## Screening crystals that contain indium for a specified volume per atom

The volume per atom of 9 crystals that contain indium is calculated one candidate at a time, with PBEsol in VASP 6.6.1, until one reaches 12.597 Å³ within 0.600 Å³. Each candidate is listed with its known mean atomic mass:

```
candidate       structure  mean atomic mass (u)
Al3InSb4            P-43m                    85
In3IO4             P4/mmm                    67
InAgS2               Ama2                    72
Ga4In4Bi3SbAs4        R3m                   112
MnIn2F4            I4/mmm                    52
In3AuPd4            P-6m2                   121
AlIn2P3             I-4m2                    58
AlGa2In2N5            R3m                    47
GaInAg2Te4            I-4                   114
```

Within crystals that contain indium, earlier results show mean atomic mass and volume per atom mostly rising together, a higher mean atomic mass with a larger volume per atom. This guides the search.

Starting with Al3InSb4 gives a volume per atom of 30.544 Å³. This is too high, so the next candidate has a lower mean atomic mass: AlGa2In2N5, with 47 u. It gives 12.785 Å³. This meets the target within the tolerance, so the search ends here with this crystal.